# Density of Li2AgHF2 (P-3m1) and the biaxial strain in the (0001) plane required for a given value

The density of Li2AgHF2 (P-3m1) is to be brought to 4.597 g/cm³, within 0.010 g/cm³, by adjusting the biaxial strain in the (0001) plane. Each run is a PBEsol calculation in the unnamed plane-wave code. Results can be obtained at -2.25, -1.5, -0.75 and 0 % and at no other setting.

At 0 %, the starting point, the result is 4.462 g/cm³. The search has so far produced a value that is too low. Because stretching a crystal usually lowers its density, it proceeds to -0.75 %, where the result is 4.513 g/cm³. Linear estimation from the last two runs suggests -1.99 %. Taking the nearest available setting, -2.25 %, one obtains 4.619 g/cm³. With the target between the values for -2.25 % and -0.75 %, the next calculation is made at -1.5 %, yielding 4.565 g/cm³. Between the adjacent settings -2.25 % and -1.5 % the result passes through the target of 4.597 g/cm³, but neither value is within the tolerance. The best available is -2.25 %, at 4.619 g/cm³. By linear interpolation the target would be reached at about -1.94 %.